Which of the crystals that contain indium has the wanted bulk modulus

The question was which of these 12 crystals that contain indium has a bulk modulus of 30 GPa, give or take 5 GPa. I ran the candidates one by one with PBEsol in the unnamed plane-wave code.

Earlier calculations give the mean nearest-neighbour distance for each candidate:

| candidate | structure | mean nearest-neighbour distance (Å) |
|---|---|---|
| GaInTe2 | I4/mcm | 2.83 |
| InSnBi | I4mm | 3.28 |
| YSc2InO6 | R3 | 2.10 |
| In4Se3S | Pm-3m | 2.88 |
| Al3InSe4 | Pm-3m | 2.76 |
| GaInSbN | R3m | 2.18 |
| In2Ni3Pd | P-6m2 | 2.53 |
| AlGa4InN6 | Cm | 1.94 |
| GaInAsN | Pmm2 | 2.17 |
| YSc2In2N5 | C2/m | 2.26 |
| YInF6 | P4/mmm | 2.10 |
| GaIn3Sb2P2 | R3m | 2.57 |

Among crystals that contain indium, a larger mean nearest-neighbour distance mostly goes with a lower bulk modulus. That guides the choice here.

I started with AlGa4InN6, which gave 179 GPa. The result was above the target. So I went to a larger mean nearest-neighbour distance and chose GaInTe2 (2.83 Å). That gave 29 GPa. This one fits, so I stopped here.